Using AM05 in SIESTA 5.4.2, I search for the biaxial strain in the (001) plane at which the mean nearest-neighbour distance of LiPtSi (half-Heusler) equals 2.472 Å, within 0.001 Å. The settings at which I am able to carry out runs are 0, +1, +2 and +3 %.

I start with a run at 0 % and obtain 2.467 Å. My result is too low at this point. Since stretching a crystal usually moves its atoms apart, the next setting should be +2 %. It gives 2.479 Å. A linear estimate based on the last two runs gives about +0.8 %. Since +1 % is the nearest setting available, I run it and find 2.472 Å. That meets the tolerance, and the search is complete.